This section asks what isotropic strain brings the energy above the undeformed crystal of TiPt3 (Cu3Au type) to 13 meV/atom. A tolerance of 4 meV/atom applies, and the calculations use PBEsol in the unnamed code. Runs can be carried out at +0.6, +1.2, +1.8, +2.4 and +3 %, and at no other setting.

Starting at +3 %, the calculation returns 88 meV/atom. The value so far is too high. It is known that the energy rises as the crystal is deformed further. The next run therefore uses +2.4 %, which gives 58 meV/atom. The last step went the right way but not far enough. The next run is at +1.8 %, further on. It gives 33 meV/atom. The direction was correct, but the step was too short. The search continues at +1.2 %, which yields 15 meV/atom. The target of 13 meV/atom is thus met within the tolerance. The search ends after four runs.